**Finding the right biaxial strain in the (010) plane for the band gap of LaNbPb2O6 (C2/m)**

Our aim was to tune the biaxial strain in the (010) plane until the band gap of LaNbPb2O6 (C2/m) came within 0.01 eV of 2.11 eV. All runs were done in Quantum ESPRESSO with PBE. Our choice was restricted to the settings we could actually run, which were -0.5, 0, +0.5 and +1 %.

The first run, at 0 %, gives 2.05 eV. The result is too low. With only one point the direction is unclear, so we checked −0.5 % as well: 2.01 eV.

The direction was wrong. On the other side, at +0.5 %, the result is 2.08 eV. From a straight line through the last two runs we expect the target at about +0.93 %. The nearest setting is +1 %, giving 2.11 eV. This meets the target of 2.11 eV within the tolerance, which ends the search.